The volume per atom of crystals that contain bismuth: a search for a given value

Of 9 crystals that contain bismuth, the aim was to identify one with a volume per atom of 21.7 Å³, to within 0.7 Å³. The volume per atom was obtained with PBE in VASP 6.6.1, candidate by candidate. For all candidates, the mean atomic mass had already been established. It is listed below.

```
candidate           mean atomic mass (u)
B5Bi3 (Im-3m)                       85.1
GaBiSe3 (P6_3/mmc)                 103.1
CsBi3 (Cu3Au type)                 190.0
BiH (Pmma)                         105.0
Bi2Te (I4_1/amd)                   181.9
BBi3 (Cu3Au type)                  159.4
Cu4Bi2S (P-3m1)                    100.6
SiBi2Te5 (I4mm)                    135.5
Al3BiO (P4/mmm)                     61.2
```

The choice was guided by earlier results for crystals that contain bismuth, in which a higher mean atomic mass mostly went with a larger volume per atom. First, B5Bi3 was calculated, with a result of 16.7 Å³. The result was too low. A candidate with a higher mean atomic mass was therefore chosen, BiH at 105.0 u, and it gave 22.1 Å³. It was thus the crystal the search had aimed at, and no further candidates were examined.